Search for the pressure that brings the volume per atom of Zr3Al (Cu3Au type) to 19.6 Å³, within 0.1 Å³. The values are calculated with r2SCAN in the unnamed code. The set of possible settings is fixed. It consists of 0, 2, 4, 6 and 8 GPa.

Start at 0 GPa. Result: 20.9 Å³. Because pressure lowers the volume per atom and the current value is too high, the next setting to try is 4 GPa. This yields 20.2 Å³.

The last two runs define a straight line. It hits the target near 7.4 GPa. The run at 8 GPa, the nearest setting, gives 19.6 Å³. The target was 19.6 Å³. This result is within the tolerance, so the search ends.